# Transverse strain of ZrVCN (R3m) as a function of strain along [0001] under uniaxial stress

Calculations with r2SCAN in VASP are used to determine the strain along [0001] under uniaxial stress at which ZrVCN (R3m) has a transverse strain of 0.25 %, within 0.02 %. Runs can be carried out at -1, -0.5, +0.5 and +1 %, and at no other settings.

At +1 %, the initial calculation yields -0.24 %. Given that a crystal that is stretched in one direction usually shrinks across it, and that the present value is too low, the setting -0.5 % follows. Its result is 0.13 %. Drawing a straight line through the two most recent results puts the target near -0.99 %. The closest setting that can be used, -1 %, yields 0.25 %. At -1 %, the result of 0.25 % lies within the tolerance, so the search is complete after three runs.